### Searching crystals of two elements for a target shear modulus

The task is to find, among 10 crystals of two elements, one with a shear modulus of 48.32 GPa (within 1.00 GPa). Candidates are calculated one by one using PET-OMat-S in UPET. We have the mean nearest-neighbour distance for all candidates from earlier calculations. They are listed here.

| candidate | mean nearest-neighbour distance (Å) |
|---|---|
| Cd4Co3 (C2/m) | 2.5828 |
| MnPd3 (Cu3Au type) | 2.7718 |
| HgPt (P4/mmm) | 2.9093 |
| MnCo2 (cubic Laves) | 2.4891 |
| Au5Sb (R32) | 2.9491 |
| Si9Sn (R3m) | 2.3827 |
| Cu5Pt (Pmmm) | 2.5455 |
| Nb3P (I-42m) | 2.5938 |
| Co3Au5 (P4mm) | 2.6521 |
| Al2Co (CdI2 type) | 2.4593 |

For crystals of two elements, the mean nearest-neighbour distance and the shear modulus have mostly moved in opposite directions in earlier results. So we pick candidates with that in mind. First up is MnCo2, with a shear modulus of 51.39 GPa. Since the result is too high, we turn to Cu5Pt, which has a larger mean nearest-neighbour distance (2.5455 Å). It gives 49.83 GPa. Drawing a straight line through the last two results, the target should lie near a mean nearest-neighbour distance of 2.6001 Å. The closest remaining candidate is Nb3P (2.5938 Å), which gave 68.34 GPa. The result for Nb3P moved away from the target, against the rule of thumb. So the mean nearest-neighbour distance is not all that counts. Since the result is too high, we turn to HgPt, which has a larger mean nearest-neighbour distance (2.9093 Å). It gives 33.32 GPa. The linear estimate is a mean nearest-neighbour distance of about 2.7742 Å. MnPd3, whose mean nearest-neighbour distance is 2.7718 Å, comes nearest and gives 48.70 GPa. This is the one. No further candidates are needed.